**Searching sheets that contain oxygen for a given electron affinity**

Goal: find, among 11 sheets that contain oxygen, a crystal with an electron affinity of 5.291 eV, within 0.100 eV. We run r2SCAN+rVV10 in the unnamed code on one candidate at a time.

Let's start from what we have: the mean nearest-neighbour distance of every candidate, known from earlier calculations.

| candidate | form | mean nearest-neighbour distance (Å) |
|---|---|---|
| MgTiO3 | single layer | 1.91 |
| CoMoTeO6 | 2 layers | 1.85 |
| NiO2 | 2 layers | 1.86 |
| ZnSn2O3 | single layer | 2.10 |
| Tl2O | 4 layers | 2.52 |
| PdN2O6 | 2 layers | 1.33 |
| CrClO | 2 layers | 2.09 |
| ZnWO4 | 2 layers | 1.84 |
| ZnMoO4 | 2 layers | 1.83 |
| ZnPb2O3 | single layer | 2.15 |
| NbI2O | 3 layers | 2.34 |

Looking at earlier results for sheets that contain oxygen, we see that a larger mean nearest-neighbour distance usually comes with a smaller electron affinity. That tells us where to look. Starting with ZnSn2O3, the result is 2.910 eV. This is too low. A crystal with a smaller mean nearest-neighbour distance is next. This is ZnMoO4, with a mean nearest-neighbour distance of 1.83 Å. It gives 4.912 eV. Too low. Next is PdN2O6, whose mean nearest-neighbour distance is smaller at 1.33 Å, and it gives 5.354 eV. That matches the target of 5.291 eV within the tolerance, so this crystal is the one we wanted.